At which biaxial strain in the (0001) plane does the density of states near the Fermi level of VC (WC type) come to 1.13 states/eV per atom, give or take 0.01 states/eV per atom? We answer this with LDA runs in Quantum ESPRESSO. The available settings are limited to -2, -1, 0, +1 and +2 %, and the answer must be sought among these.

The first run, at 0 %, gives 1.10 states/eV per atom.

Below target. A second run at -2 % should show the direction. It gives 1.06 states/eV per atom.

Wrong direction. We switched to +1 % on the other side and got 1.13 states/eV per atom.

That is within the tolerance, so the search stops here after three runs.